Which of 13 crystals of space group Pmm2 has a band gap of 1.620 eV, within 0.070 eV? Candidates are calculated one at a time with LDA in SIESTA. Previous calculations give these formation energies for the candidates.

| candidate | formation energy (eV/atom) |
|---|---|
| AlIrSb2O6 | −1.59 |
| Ga2In2Sb3As | −0.12 |
| Ga2In2AsN3 | −0.33 |
| Mg2Hg2Te3S | −0.57 |
| AlGa2InSb4 | −0.12 |
| In3Ag5Sb4 | 0.10 |
| Zn3CuSn2 | 0.19 |
| CsRb5Au2Ge8 | −0.32 |
| BaCaZr2O6 | −3.81 |
| YScIn2N4 | −1.30 |
| V2O5 | −2.57 |
| ScTaSn2O6 | −2.73 |
| Mg3CdTe3Se | −0.77 |

Earlier results for crystals of space group Pmm2 show that those with a higher formation energy mostly have a smaller band gap. This guides the choice among the candidates.

For In3Ag5Sb4, the first candidate, the calculated band gap is 0.000 eV. With the value too low, AlIrSb2O6 comes next for its lower formation energy of −1.59 eV/atom, and it gives 0.000 eV. The result lies below the target, so the search moves to a lower formation energy. BaCaZr2O6, at −3.81 eV/atom, gives 3.175 eV. The linear estimate from the last two results is a formation energy of about −2.72 eV/atom. Of the crystals left, ScTaSn2O6, at −2.73 eV/atom, is nearest, and it gives 1.600 eV. Close enough to 1.620 eV. This crystal is the one, found after four runs.